**Screening films with (001) faces by their ionisation energy**

We search among 10 films with (001) faces for one whose ionisation energy equals 8.216 eV to within 0.100 eV. Each candidate is calculated in turn, using optB88-vdW in CP2K 2026.2.

Before the search begins, it helps to recall the mean nearest-neighbour distance of each candidate, which earlier calculations have already provided. These values are given in the following table.

| candidate | crystal structure | film | mean nearest-neighbour distance (Å) |
|---|---|---|---|
| TlBr(001) | rock salt | 6.8 Å | 3.15 |
| CsI3(001) | Pnma | 10.1 Å | 3.20 |
| ZrTiO4(001) | P2_12_12 | 11.4 Å | 1.96 |
| Ge5S2O8(001) | – | 9 Å, S at the surface | 1.81 |
| KVSe2(001) | C2/c | 5.2 Å | 2.56 |
| PbSe(001) | rock salt | 6.2 Å | 2.85 |
| Ge5Se2O8(001) | – | 9 Å, Se at the surface | 1.83 |
| HfO2(001) | P2_1/c | 5.2 Å | 1.97 |
| ZnWO4(001) | P2/c | 4.9 Å | 1.81 |
| GeO2(001) | – | 9 Å, O at the surface | 1.74 |

Among films with (001) faces, a larger mean nearest-neighbour distance has mostly gone together with a lower ionisation energy in earlier results, and the search uses this to decide which candidate to try. The first candidate is HfO2(001), and its ionisation energy comes out as 7.435 eV. That result is too low, so a crystal with a smaller mean nearest-neighbour distance comes next: GeO2(001), whose mean nearest-neighbour distance is 1.74 Å. It gives 8.179 eV. This is within the tolerance around the target of 8.216 eV, so the crystal sought has been found.